Question: at which biaxial strain in the (001) plane does the mean nearest-neighbour distance of CoNiIrSi6 (I4mm) reach 2.3168 Å, within 0.0020 Å? We answer this with PET-MAD-S 1.6 calculations in UPET. Runs are only possible at -3, -1.5, 0, +1.5 and +3 %.

At 0 %, the first calculation gives 2.3280 Å. So far the result is too high. From physics, stretching a crystal usually moves its atoms apart. The next setting is chosen on the side this points to. −1.5 % gives 2.3176 Å. That is within the tolerance of the target. The search ends here.